### Finding a suitable effective electron mass among crystals that contain selenium

The question addressed here is which of 9 crystals that contain selenium reaches an effective electron mass of 0.122 mₑ, allowing a deviation of 0.010 mₑ. Candidates were calculated singly with r2SCAN+D3(BJ) in VASP.

For each candidate, the minimum direct gap has already been calculated. These values are collected below.

| candidate | structure | minimum direct gap (eV) |
|---|---|---|
| WSeS | P6_3mc | 1.8 |
| Ga3InSe4 | P3m1 | 1.1 |
| Cd5PbSe3S3 | P3m1 | 1.4 |
| Ga2In6Te3Se5 | Pm | 0.6 |
| H2Se | P4_2nm | 4.1 |
| GaIn3Se2S2 | R3m | 0.9 |
| MgZnSe2 | P3m1 | 2.3 |
| W4Se5O3 | Cm | 1.2 |
| In4Se3S | C2/m | 1.0 |

Among crystals that contain selenium, a larger minimum direct gap has in earlier results mostly gone together with a larger effective electron mass, and the search makes use of this.

1. The value obtained for Ga3InSe4, the starting candidate, is 0.135 mₑ.
2. The next candidate is In4Se3S, selected for its smaller minimum direct gap of 1.0 eV, since the previous value was too high. Its result is 0.134 mₑ.
3. To lower the result, a candidate with a smaller minimum direct gap is needed. GaIn3Se2S2, at 0.9 eV, gives 0.178 mₑ.
4. Contrary to the rule of thumb, the result for GaIn3Se2S2 moved away from the target, so the minimum direct gap is evidently not the only factor. The search continues. As the result exceeds the target, the search moves to a smaller minimum direct gap. The next candidate, Ga2In6Te3Se5 (0.6 eV), yields 0.121 mₑ.

Since the value is within the tolerance, this crystal is identified as the one sought, and no further candidates need to be examined.